Finding the pressure that gives MgZnO2 (C2/m) a chosen lattice parameter a

The aim is to find the pressure at which the lattice parameter a of MgZnO2 (C2/m) reaches 9.8544 Å, within 0.0080 Å. Calculations with r2SCAN in the unnamed code answer this. Only the settings 0, 2.5, 5, 7.5 and 10 GPa are accessible in the calculations.

The initial setting is 10 GPa. It gives 9.7774 Å.
The last result was too low. The correction follows from the fact that pressure usually shortens the lattice parameters. The next run was made at 7.5 GPa. This gave 9.8154 Å.
A straight line through the last two runs reaches the target at about 4.9 GPa. The nearest available setting is 5 GPa, which gives 9.8555 Å.
With this result, the target of 9.8544 Å is met within the tolerance. The search is complete.

All runs are collected in the following table. They appear in the order in which they were carried out.

```
pressure (GPa),a (Å)
10,9.7774
7.5,9.8154
5,9.8555
```